## Step by step: choosing the share of Ga replaced by Al for a wanted density in Ga6SbAs3P2 (Cm)

Suppose we need the density of Ga6SbAs3P2 (Cm) to be 4.73 g/cm³, to within 0.06 g/cm³. At which share of Ga replaced by Al does that happen? Calculations with GFN1-xTB in tblite can tell us. In this tutorial, the only settings we can run are 0, 33.3, 50, 83.3 and 100 %.

At 83.3 %, the first run comes out at 3.80 g/cm³. The value is too low. To learn which way to move, we need a second point, so we run at 50 % and get 4.19 g/cm³.

Next, we draw a straight line through the last two points. It meets the target near 4 %, so we run at 0 %, the closest setting, and get 4.72 g/cm³. That is within the tolerance of the target, so the search is finished.